Which of these 10 films with (110) faces that contain aluminium has a net spin moment per atom of 0.7 μB, within 0.1 μB? To answer that, the candidates were calculated one at a time with LDA in VASP. Before these calculations, the structures were relaxed with PBEsol, which is a different method from the one used for the values here. Here is the density of states near the Fermi level of each candidate, taken from earlier calculations:

\begin{tabular}{lrrr}
\hline
candidate & crystal structure & film & DOS within 0.2 eV of the Fermi level (states/eV per atom) \\
\hline
AlFe(110) & CsCl type & 8.3 Å & 1.082 \\
Al2CoAg(110) & P4/mmm & 8.1 Å & 0.501 \\
AlCoCu(110) & half-Heusler & 9.7 Å & 0.821 \\
MnAlCo2(110) & Heusler & 9.9 Å & 1.030 \\
MnAl2Fe(110) & P4/mmm & 8.1 Å & 1.000 \\
Al2CoCu(110) & P4/mmm & 8.1 Å & 0.563 \\
AlCoNiRu(110) & F-43m & 8.1 Å & 1.422 \\
Al2CoRu(110) & P4/mmm & 4.1 Å & 1.411 \\
AlCoCuW(110) & P4mm & 7.9 Å & 0.875 \\
TaMn2Al(110) & Heusler & 8.4 Å & 1.074 \\
\hline
\end{tabular}

The choice is guided by earlier results for films with (110) faces that contain aluminium: in those, a higher density of states near the Fermi level mostly came with a larger net spin moment per atom. For the first run I took Al2CoCu(110), and the result is 0.0 μB. Since the value falls short, the next candidate is AlFe(110), whose density of states near the Fermi level of 1.082 states/eV per atom is higher. The result is 0.6 μB. At 0.6 μB, the result for AlFe(110) is within the tolerance, and the search stops after two runs.